Aim: find the strain along [1-100] under uniaxial stress at which NbWTe4 (P-6m2) has a transverse strain of 0.28 %, within 0.03 %, using rev-vdW-DF2 in VASP 6.6.1. We can run at -1, -0.5, +0.5 and +1 % only.

At +1 %, the first run gives -0.26 %. The current result is too low. This points to +0.5 %, because a crystal that is stretched in one direction usually shrinks across it, and the run at +0.5 % gives -0.13 %.

From the last two runs, a straight line points to about -1.08 %. Running at the nearest setting, -1 %, gives 0.28 %. That is close enough to the target of 0.28 %, and the search stops after three runs.